### Adjusting share of Te replaced by S to reach a target mean nearest-neighbour distance for Bi5SbTe9 (Cm)

The question is which share of Te replaced by S brings the mean nearest-neighbour distance of Bi5SbTe9 (Cm) to 3.10 Å, within 0.02 Å. It is answered by rev-vdW-DF2 calculations carried out with VASP. Runs are available at 0, 11.1, 55.6, 77.8 and 100 % and at no intermediate or further settings.

A first run at 100 % results in 2.76 Å.
With the first run at the edge of the range giving too low a value, the search could only move in one direction. 77.8 % was therefore used next and gave 2.80 Å.
The change was in the right direction but too small. Going further, to 55.6 %, gives 2.86 Å.
The last step did not go far enough, although the direction was correct. The run at 0 % gives 3.10 Å.
This is sufficiently close to the target of 3.10 Å, so the search ends after four runs.